A value of the pressure is looked for at which the lattice parameter c of ScTaO4 (P-4m2) lies within 0.01 Å of 5.06 Å. The calculations are done in Quantum ESPRESSO 7.5 with PBEsol. Runs are restricted to a fixed set of settings, namely 0, 3, 6 and 9 GPa.

The search is started at 0 GPa, where 5.14 Å is obtained.

So far the result is too high. It is known that pressure usually shortens the lattice parameters. Accordingly, 6 GPa is tried next, and 5.06 Å is obtained. The difference from the target, 5.06 Å, is now within the tolerance, so the search can be ended.